The aim here is to find the pressure that gives CsBr (CsCl type) a bulk modulus of 53 GPa, within 2 GPa. I ran the calculations with PET-OMAD-S in UPET. The available settings are 0, 2, 4 and 8 GPa. No runs are possible between or beyond these values.

At 4 GPa, the first run gave 35 GPa. The value is too low, and one run alone does not show the direction. A second run at 8 GPa gave 52 GPa. Since this lies within the tolerance, no further runs were needed. The search took two runs in total.